The aim is to find a crystal among 11 crystals of three elements whose bulk modulus is 266.01 GPa, accurate to 8.00 GPa. Candidates are run one at a time with PET-OMat-S in UPET 0.3.1. Earlier calculations give the following mean nearest-neighbour distances for the candidates.

```
candidate  structure  mean nearest-neighbour distance (Å)
CuAg2Rh       P4/mmm                                 2.74
Fe4CoPd5      P4/mmm                                 2.68
In6AsP5         P3m1                                 2.59
Ti3NbCo12       Cmmm                                 2.52
Co2Ni5Pt      I4/mmm                                 2.53
MgMnSe2        P-4m2                                 2.56
TaNbN           P3m1                                 2.18
BaHfTe3         Pnma                                 3.00
Ta2Al5Rh      P4/mmm                                 2.72
AlIn2As3       P-3m1                                 2.77
ZrTaN2         P-3m1                                 2.25
```

The choice is guided by earlier results for crystals of three elements, in which candidates with a larger mean nearest-neighbour distance mostly have a lower bulk modulus. For Fe4CoPd5, the first candidate, the calculated bulk modulus is 141.22 GPa. This is below the target, so we move to a crystal with a smaller mean nearest-neighbour distance, namely ZrTaN2 (2.25 Å), which gives 260.55 GPa. This is the crystal in question, found after two runs.